This search aims to identify, among 11 crystals that contain tantalum, one whose minimum direct gap equals 2.21 eV within 0.09 eV. The minimum direct gap of each candidate is computed individually with PBEsol in VASP. The volume per atom of each candidate is known from earlier calculations and is listed below.

```
candidate         structure  volume per atom (Å³)
Ta8Ag2O21              C2/m                 11.23
YTaNbInO8                P2                 12.32
TaAlC2               P6_3mc                 12.90
CsTaO3     cubic perovskite                 13.76
TaVCu6Se8             P-4m2                 21.48
TaBiO4               Pmn2_1                 13.95
Ca2ScTaO6            P4/mmm                 12.81
LaYTa2O8                 C2                 12.81
K3TaNb2O9              Cmmm                 12.68
TaAl3O7              C222_1                 10.02
SrTaNO2                C2/m                 13.10
```

For crystals that contain tantalum, the minimum direct gap is mostly smaller where the volume per atom is larger, according to earlier results. This relation informs the selection.

1. Beginning with SrTaNO2, the calculation yields a minimum direct gap of 1.10 eV.
2. Since the value falls short of the target, the next candidate should have a smaller volume per atom. The calculation for TaAl3O7, whose volume per atom is 10.02 Å³, gives 2.95 eV.
3. A straight line through the last two results puts the target at a volume per atom of about 11.25 Å³. Of the remaining candidates, Ta8Ag2O21 comes closest (11.23 Å³), and it gives 2.26 eV.

The crystal thus meets the target of 2.21 eV, and the search concludes.